The question is which of 12 crystals with the wurtzite structure reaches a band gap of 0.92 eV, to within 0.20 eV. Each candidate is calculated separately with WC, using FLEUR MaX-R8.1. The structures used here are not relaxed with the same method. They were relaxed earlier with PBEsol.

We already know the mean atomic mass of each candidate. These values are listed here.

| candidate | mean atomic mass (u) |
|---|---|
| ZnS | 48.7 |
| HgSe | 139.8 |
| LiI | 66.9 |
| BeS | 20.5 |
| CdO | 64.2 |
| BN | 12.4 |
| CdS | 72.2 |
| InSb | 118.3 |
| MnTe | 91.3 |
| BP | 20.9 |
| CuO | 39.8 |
| InP | 72.9 |

Earlier results for crystals with the wurtzite structure show that those with a higher mean atomic mass mostly have a smaller band gap. This rule guides the choice of the next candidate. First, LiI is calculated. The result is a band gap of 4.32 eV. To lower the result, we choose a higher mean atomic mass. The candidate HgSe (139.8 u) gives 0.00 eV. Linear estimate from the last two results: mean atomic mass about 124.3 u. The nearest remaining candidate, InSb at 118.3 u, gives 0.00 eV. To raise the result, we choose a lower mean atomic mass. The candidate MnTe (91.3 u) gives 0.00 eV. The result is below the target. The next choice is a crystal with a lower mean atomic mass: CdS, at 72.2 u. It gives 1.06 eV. This matches the target of 0.92 eV within the tolerance, so this crystal is the one we are looking for.